Calculations with HSE06, carried out in VASP 6.6.1 for one candidate after another, are used to find which of 10 crystals of space group Cm that contain sulfur has a band gap of 1.230 eV within 0.100 eV. Before these calculations, all structures were relaxed with r2SCAN. The following table gives the mean atomic mass, known already, for all candidates.

\begin{tabular}{lr}
\hline
candidate & mean atomic mass (u) \\
\hline
Sn2Pb3Se4S & 121 \\
ZnCd2Hg3Te3S3 & 114 \\
Hg3SeS2 & 124 \\
GeAs2Te2S2 & 77 \\
AlGaW2S8 & 60 \\
Cd3SeS2 & 80 \\
GaCd2AgSeS3 & 72 \\
Zn2AlAgSeS3 & 55 \\
Ge3Sb2Te3S3 & 85 \\
Zn3SeS2 & 57 \\
\hline
\end{tabular}

Within crystals of space group Cm that contain sulfur, earlier results show the band gap mostly falling as the mean atomic mass rises, so that a higher mean atomic mass points to a smaller band gap. This guides the selection. A first calculation, for GaCd2AgSeS3, yields a band gap of 1.944 eV. Since the value exceeds the target, the search moves to Ge3Sb2Te3S3, whose mean atomic mass of 85 u is higher. Its result is 0.548 eV. The linear estimate from the last two results is a mean atomic mass of about 79 u. Closest to this among those left is Cd3SeS2 at 80 u, giving 1.853 eV. In this case the search yields no crystal that meets the requirement. According to the calculations and the rule that directed the choice of candidates, the mean atomic mass sought lies between 80 u and 85 u. None of the untried crystals has a value there. The closest of the results, 1.853 eV, was obtained for Cd3SeS2 in the course of three runs.